The aim is to find, among 13 crystals that contain chlorine, one with a band gap of 1.9 eV to within 0.2 eV. Candidates are calculated one after another using PBE+D3(BJ) in VASP. The geometries come from an earlier relaxation with PBEsol.

The mean atomic mass is already known for every candidate and is listed below.

<table>
<tr><th>candidate</th><th>structure</th><th>mean atomic mass (u)</th></tr>
<tr><td>CsPbCl3</td><td>cubic perovskite</td><td>89.29</td></tr>
<tr><td>CuCl</td><td>wurtzite</td><td>49.50</td></tr>
<tr><td>K6ICl5</td><td>Cmmm</td><td>44.89</td></tr>
<tr><td>BaCl2</td><td>Pnma</td><td>69.41</td></tr>
<tr><td>Cs2AuSbCl6</td><td>P4/mmm</td><td>79.72</td></tr>
<tr><td>CsRbCl2</td><td>P4/mmm</td><td>72.32</td></tr>
<tr><td>Na5BrCl4</td><td>I4/mmm</td><td>33.67</td></tr>
<tr><td>Cs2Pb2Br3Cl3</td><td>R-3m</td><td>102.63</td></tr>
<tr><td>Rb3Ge3I6BrCl2</td><td>Cm</td><td>92.43</td></tr>
<tr><td>La5Pb3Cl</td><td>P6_3/mcm</td><td>150.18</td></tr>
<tr><td>KClO4</td><td>Pnma</td><td>23.09</td></tr>
<tr><td>Na2BrCl</td><td>P4/mmm</td><td>40.33</td></tr>
<tr><td>Au5BrCl4</td><td>I4/mmm</td><td>120.66</td></tr>
</table>

For crystals that contain chlorine, earlier results indicate that the band gap is mostly smaller where the mean atomic mass is higher. This trend guides the choice. For the first candidate, Au5BrCl4, the band gap comes out as 0.0 eV. Too low a result leads to CsPbCl3, a candidate with a lower mean atomic mass (89.29 u). The calculation gives 1.9 eV. At 1.9 eV, the result for CsPbCl3 lies within the tolerance, completing the search after two runs.